Finding the thickness of a film with (10-10) faces that gives MgTe (wurtzite) a chosen mean nearest-neighbour distance

We want to find the thickness of a film with (10-10) faces at which MgTe (wurtzite) has a mean nearest-neighbour distance of 2.727 Å, within 0.002 Å. To find it, we use calculations with LDA, carried out in VASP. Calculations are available only at the following settings: 4, 7.9, 11.9 and 15.8 Å.

The search begins at 4 Å, where the result is 2.695 Å. Since the first run already sat at one end of the range of settings and its value was too low, the remaining candidates all lie on one side of it. Of these, 7.9 Å comes next, and it gives 2.697 Å. We are closer now, though not yet there, so we go on in the same direction to 11.9 Å. This gives 2.716 Å. The direction was right, but the step was too small. A run further on, at 15.8 Å, gives 2.727 Å. The result lies within the tolerance, so no further runs are needed.

All the runs discussed so far appear in the table below, listed in the order they were done.

```
thickness (Å)  mean nearest-neighbour distance (Å)
4                                            2.695
7.9                                          2.697
11.9                                         2.716
15.8                                         2.727
```